**Target static permittivity of ThO2 (fluorite): search over biaxial strain in the (001) plane**

Sought: the biaxial strain in the (001) plane that gives ThO2 (fluorite) a static permittivity of 18.68, within 0.10. All runs were made with PBEsol in VASP 6.6.1. No settings other than -2, -1, 0, +1 and +2 % were considered in the calculations.

A first run is made at −2 %. It gives 18.26.

The extreme setting used first gave too low a value. Consequently, only the settings on one side were left to be tried, and the run with 0 % followed, yielding 19.76.

A linear estimate through the last two results gives about −1.4 %. The closest available setting, −1 %, is used next and yields 18.92.

The closest result, 18.92, was obtained with −1 %, but it lies outside the tolerance, as does the result for the other neighbouring setting. Of the two settings, −2 % and −1 %, neither reaches 18.68, which lies between their results. Linear interpolation gives about −1.4 %.